The goal is to find, among 11 crystals of four elements, one with a transverse speed of sound of 4.0 km/s ± 0.1 km/s. Each candidate is calculated with SevenNet-0 in SevenNet.

Previous calculations provide the volume per atom of every candidate, as listed below.

\begin{tabular}{lr}
\hline
candidate & volume per atom (Å³) \\
\hline
TiRuGe2O8 (Imm2) & 10.348 \\
Ta3Nb3As2P4 (Pmm2) & 16.746 \\
Lu2AlGaO6 (C2/m) & 11.201 \\
SrCaTa2O6 (Amm2) & 12.632 \\
Ba2CeRuO6 (Fm-3m) & 15.427 \\
LiCoIrSi (P3m1) & 11.560 \\
TiNi8Si6Ge (R3) & 11.844 \\
TaV2MoO8 (Cm) & 13.374 \\
Zn3AlGaO6 (R3m) & 11.241 \\
BaZrTi2O7 (Imma) & 12.719 \\
Mg2TiSiO6 (R3) & 9.783 \\
\hline
\end{tabular}

Previous results for crystals of four elements show volume per atom and transverse speed of sound moving in opposite directions in most cases, with a larger volume per atom usually paired with a lower transverse speed of sound. This guides the selection.

We start with BaZrTi2O7. Its transverse speed of sound comes out as 3.6 km/s.

Below the target, so the search turns to a smaller volume per atom. LiCoIrSi, at 11.560 Å³, yields 2.3 km/s.

The result for LiCoIrSi moved away from the target, against the rule of thumb, so the volume per atom is not all that counts. Since the value is too low, we choose Mg2TiSiO6, whose volume per atom is smaller at 9.783 Å³. The result is 4.7 km/s.

A straight line through the two latest results suggests a volume per atom of about 10.301 Å³. The next run is for TiRuGe2O8, at 10.348 Å³, and gives 4.0 km/s.

The search therefore ends here, with this crystal as the one sought.